**A crystal with a set electron affinity among films with (11-20) faces**

Which of 10 films with (11-20) faces has an electron affinity of 4.71 eV, within 0.06 eV? Electron affinity is calculated one candidate at a time with PBEsol in GPAW. The table gives the mean nearest-neighbour distance of each candidate, taken from earlier calculations.

```
candidate        crystal structure    film  mean nearest-neighbour distance (Å)
GeTe(11-20)                    R3m  10.4 Å                                 2.72
SrAl2Si2(11-20)              P-3m1   8.4 Å                                 2.60
BaPbS2(11-20)                 R-3m   4.3 Å                                 2.73
GaInAs2(11-20)                P3m1   4.1 Å                                 2.46
CdPbTeSe(11-20)                R3m   6.4 Å                                 2.73
B2PN(11-20)                    R3m   8.7 Å                                 1.63
InBAs2(11-20)                  R3m   7.6 Å                                 2.19
AlGeP(11-20)                  P3m1   9.8 Å                                 2.37
AlInP2(11-20)                 P3m1   8.0 Å                                 2.39
InBP2(11-20)                   R3m   7.3 Å                                 2.08
```

Among films with (11-20) faces, a larger mean nearest-neighbour distance has mostly gone with a smaller electron affinity in earlier results. The choice follows this. First candidate: CdPbTeSe(11-20), electron affinity 3.38 eV. The result is too low, so InBAs2(11-20) follows, its mean nearest-neighbour distance smaller at 2.19 Å. Result 4.35 eV. By a straight line through the last two points, the target lies near 1.99 Å in mean nearest-neighbour distance. InBP2(11-20) (2.08 Å) is nearest and gives 4.49 eV. The value lies below the target, and a candidate with a smaller mean nearest-neighbour distance is taken: B2PN(11-20) (1.63 Å), which gives 4.71 eV. This crystal lies within tolerance of the target, and the search is complete.